In this example we have 8 crystals of space group Immm and want to find one whose band gap is 1.99 eV, within 0.10 eV. The band gap is calculated for one candidate at a time, using LAK in VASP. Before we start, it helps to look at what earlier calculations tell us. The following table gives the formation energy for each candidate.

<table>
<tr><th>candidate</th><th>formation energy (eV/atom)</th></tr>
<tr><td>HfSiSn2O8</td><td>−2.576</td></tr>
<tr><td>WMo3</td><td>−0.004</td></tr>
<tr><td>ScGa2N3</td><td>−0.777</td></tr>
<tr><td>ScIn2N3</td><td>−0.639</td></tr>
<tr><td>TiMo3</td><td>−0.118</td></tr>
<tr><td>HfSi2SnO8</td><td>−2.742</td></tr>
<tr><td>VMo3</td><td>−0.099</td></tr>
<tr><td>Y2ScN3</td><td>−1.916</td></tr>
</table>

For crystals of space group Immm, earlier results suggest that a higher formation energy usually goes together with a smaller band gap. This gives us a useful hint about which candidate to try next.

A first calculation for ScGa2N3 gives 2.32 eV. This is too high, so we next try a crystal with a higher formation energy: TiMo3, whose formation energy is −0.118 eV/atom. It gives 0.00 eV. A linear estimate from the last two results gives a formation energy of about −0.683 eV/atom. The closest remaining candidate is ScIn2N3, at −0.639 eV/atom. The result is 1.44 eV. At this point the search has come to an end without a match. Judging from the results so far and the rule that guided the search, the crystal we are looking for should have a formation energy between −0.777 eV/atom and −0.639 eV/atom. However, none of the candidates we have not yet tried falls in that range, so there is nothing left to test. The closest result we obtained was that of ScGa2N3, at 2.32 eV, after three runs in total.